We search for the strain along [100] under uniaxial stress that brings the transverse strain of Al2NiCuRu2 (P4mm) to -0.382 % ± 0.040 %, using PBEsol in VASP 6.6.1. Calculations are available only at -1, -0.5, +0.5 and +1 %.

The first run, at -0.5 %, gives 0.191 %. The search moves to +0.5 %, because the value is too high and a crystal that is stretched in one direction usually shrinks across it. The result there is -0.189 %. A straight line through the two latest results crosses the target at roughly +1.01 %. With +1 % as the nearest available setting, the run gives -0.376 %. This meets the target within the tolerance, which ends the search.